# How the biaxial strain in the (0001) plane is chosen to give Hg2SeS (P3m1) a wanted maximum zone-centre phonon frequency without LO shift

Here it is shown how the biaxial strain in the (0001) plane can be found at which the maximum zone-centre phonon frequency without LO shift of Hg2SeS (P3m1) equals 228.99 cm⁻¹ to within 0.70 cm⁻¹. Each run is a calculation with PBE in VASP. It should be kept in mind that runs are possible at -2.25, -1.5, -0.75 and 0 % and at no other settings.

To begin with, a calculation is made at 0 %. It gives 224.63 cm⁻¹.

The first run was made at an end of the range, and the value obtained was too low. Only the settings on one side therefore remain, so -1.5 % is tried next. It gives 231.17 cm⁻¹.

By a linear estimate through the last two points, about -1.00 % would be needed. The run is therefore made at -0.75 %, the nearest available setting, and gives 227.80 cm⁻¹.

No available setting gives a result within the tolerance. The target, 228.99 cm⁻¹, falls between the results of -1.5 % and -0.75 %, which are adjacent settings. Of these, -0.75 % comes closest, with 227.80 cm⁻¹. If a straight line is drawn between the two results, it meets the target at roughly -1.01 %.

In the following table, the runs are shown in the sequence in which they were made.

```
strain (%)	max. phonon at Γ, no LO shift (cm⁻¹)
0	224.63
-1.5	231.17
-0.75	227.80
```